TiCrCN (Cm): finding the pressure that gives a target density

The aim is to find the pressure at which the density of TiCrCN (Cm) reaches 5.72 g/cm³, within 0.01 g/cm³. Calculations with CHGNet 0.3.0 in the chgnet package are used to answer this. Only the settings 0, 1.5, 3 and 4.5 GPa were available for the runs.

Starting from 4.5 GPa, the first result is 5.80 g/cm³. At this point the result is too high. It is known that pressure raises the density. This points the search toward 3 GPa, where the value is 5.76 g/cm³. From the last two runs, a linear estimate puts the target at about 1.5 GPa. The closest setting available is 1.5 GPa, and there the result is 5.73 g/cm³. The value is close enough to the target, and the search ends after three runs.